Search over pressure for LuNiSb (half-Heusler). Target minimum direct gap: 1.38 eV within 0.01 eV. Each run is a PBEsol calculation in CP2K. The available settings are 0, 2, 4 and 8 GPa. No others can be run.

The first run is at 2 GPa. It gives 1.26 eV. This is too low. One run does not show which way to go, so a second run is made at 4 GPa. It gives 1.30 eV. By a straight line through the last two results, the target lies near 8.0 GPa. 8 GPa is the closest setting available. It yields 1.38 eV. This lies within the tolerance. The search ends.

Here are the runs, in the order in which they were done.

```
pressure (GPa)  minimum direct gap (eV)
2                                  1.26
4                                  1.30
8                                  1.38
```